### Finding the biaxial strain in the (001) plane that gives MgSn5O6 (P4mm) a chosen band gap

For MgSn5O6 (P4mm), the question is which biaxial strain in the (001) plane brings the band gap to 0.64 eV within 0.03 eV. Calculations with LDA in CP2K were used to find out. The crystal structures had already been relaxed with rev-vdW-DF2 before these calculations were done. Only a fixed set of settings was available for the calculations, namely -1.5, 0, +1.5 and +3 %, so the answer has to be one of these.

A first run was made at +1.5 %, and the result is 0.81 eV. As the value is too high and the right direction is not yet known, the next run was at +3 %. It gives 0.98 eV. A straight line through the last two runs reaches the target at about 0.0 %. The nearest available setting is 0 %, which gives 0.63 eV. As this falls within the tolerance, no further runs were needed.

A summary of each run, in the sequence in which they were made, is given in the table below.

| strain (%) | band gap (eV) |
|---|---|
| 1.5 | 0.81 |
| 3 | 0.98 |
| 0 | 0.63 |